A crystal with a chosen minimum direct gap, picked from crystals of three elements

Search over 10 crystals of three elements for a minimum direct gap of 3.62 eV, within 0.10 eV. Method: PBEsol. Program: the unnamed code. One candidate per run.

The formation energy of each candidate is known from earlier calculations. The table lists them.

| candidate | structure | formation energy (eV/atom) |
|---|---|---|
| KBiF4 | Cmmm | −2.50 |
| Rb3As5O9 | P31m | −1.45 |
| Si12Ge3Sn | Cm | 0.04 |
| CsSnI3 | cubic perovskite | −1.11 |
| CrSbO3 | R3c | −1.56 |
| Cs2Sn2O3 | R-3m | −1.46 |
| ZrSi5N8 | R-3m | −0.98 |
| Y2Si2O7 | P2_1/m | −3.30 |
| YBiO4 | C2/c | −2.09 |
| Ti2SnO6 | C222 | −2.44 |

For crystals of three elements, earlier results indicate that the minimum direct gap is mostly smaller where the formation energy is higher. The search uses this to decide which candidate to try. Starting with Cs2Sn2O3 gives a minimum direct gap of 0.86 eV. That is too low. So the next candidate has a lower formation energy: Y2Si2O7, with −3.30 eV/atom. It gives 5.32 eV. Linear estimate: a formation energy of about −2.60 eV/atom. Nearest remaining candidate: KBiF4, with −2.50 eV/atom. Result: 3.80 eV. A straight line through the last two points meets the target near a formation energy of −2.41 eV/atom. Among those left, Ti2SnO6 is nearest with −2.44 eV/atom. Its result is 3.58 eV. This is the one that was looked for, with the target of 3.62 eV met.